Which of 10 crystals of four elements has an elastic constant C33 of 242 GPa, within 8 GPa? We calculated the elastic constant C33 with r2SCAN in VASP, one candidate at a time.

Earlier calculations provide the mean nearest-neighbour distance for all candidates. The table lists them.

```
candidate	structure	mean nearest-neighbour distance (Å)
Ba2TaAlO6	P4/mmm	2.13
Cd3HgSeS3	P3m1	2.57
BaNbPO2	P4/mmm	2.34
CsGeI2Br	P4/mmm	3.11
In4GeBi2Te	I-42m	2.75
ZrMoCN	P4/mmm	2.22
CsGeI2Cl	P4/mmm	3.05
Sn3TeSeS	P3m1	2.91
CsGeI2F	P4/mmm	2.87
AlCuHg2Se4	I-4	2.48
```

The choice of candidates followed a trend from earlier results for crystals of four elements. In these, the elastic constant C33 mostly falls as the mean nearest-neighbour distance rises.

CsGeI2Cl was calculated first. It gives 51 GPa.

The value is too low. The next candidate, Cd3HgSeS3, has a smaller mean nearest-neighbour distance of 2.57 Å and gives 90 GPa.

To raise the result, we chose ZrMoCN, whose mean nearest-neighbour distance is smaller (2.22 Å). This gives 520 GPa.

A straight line through the last two results points to a mean nearest-neighbour distance near 2.45 Å. The nearest candidate left is AlCuHg2Se4 (2.48 Å), and it gives 72 GPa.

A linear estimate places the target near a mean nearest-neighbour distance of 2.38 Å. The closest remaining candidate is BaNbPO2, with 2.34 Å, which gives 249 GPa.

BaNbPO2 meets the target with 249 GPa, after five runs.